Search among 14 crystals of space group P3m1 for a minimum optical phonon frequency of 23 cm⁻¹, within 5 cm⁻¹. Each minimum optical phonon frequency is calculated separately, with PBEsol in the unnamed code.

The table lists the bulk modulus of each candidate. The values come from earlier calculations.

| candidate | bulk modulus (GPa) |
|---|---|
| HfTa3Al2C2 | 190.6 |
| AlIn3Sb3N | 51.1 |
| AgPdSnSb | 89.3 |
| MgGePN | 81.6 |
| CuPdSnSb | 105.6 |
| NbVCO | 267.8 |
| Al6Sb3As2P | 62.7 |
| Al6CoNiCu2 | 131.5 |
| MgZrN2 | 174.1 |
| GaB2P3 | 123.8 |
| TaVGe | 167.0 |
| Al2In4As5P | 62.3 |
| AuPdSnSb | 105.3 |
| Zn6Te3Se2S | 57.2 |

For crystals of space group P3m1, a higher bulk modulus mostly goes with a higher minimum optical phonon frequency. We use this to pick the next candidate.

The search begins with AuPdSnSb, whose minimum optical phonon frequency is 66 cm⁻¹. Since the result is too high, the next candidate has a lower bulk modulus. This is AlIn3Sb3N, with 51.1 GPa. Its result: 23 cm⁻¹. That is close enough to 23 cm⁻¹. This crystal is the answer.